# Matching a prescribed formation energy within a set of crystals of space group Fm-3m

Which of 14 crystals of space group Fm-3m has a formation energy of −1.0807 eV/atom, within 0.0800 eV/atom, is settled here by calculating the candidates one after another with PET-MAD-S 1.6 in UPET. The table below lists the mean nearest-neighbour distance of each candidate, taken from earlier calculations.

```
candidate,mean nearest-neighbour distance (Å)
Cs2HgBiF6,2.514
Na6I3N,2.659
GeF3,1.861
Ba3WS6,2.688
Y6Tl2SiC,2.695
Mg2CuAuF6,2.109
K2SnI6,3.141
SnF3,2.032
PbF3,2.121
Au3Pd,2.814
K2TiCl6,2.595
Na2TiCl6,2.572
Cs2YCuCl6,2.792
SiF3,1.752
```

For crystals of space group Fm-3m, earlier results indicate that a larger mean nearest-neighbour distance usually comes with a higher formation energy. The search uses this as a guide.

The first candidate is SnF3, with a formation energy of −2.5723 eV/atom.

The result is too low, so the next candidate should have a larger mean nearest-neighbour distance: Cs2YCuCl6, at 2.792 Å, which gives −2.1398 eV/atom.

With the value too low, K2SnI6 follows, having a larger mean nearest-neighbour distance of 3.141 Å. It gives −1.1260 eV/atom.

With this result inside the tolerance, the search among crystals ends after three runs.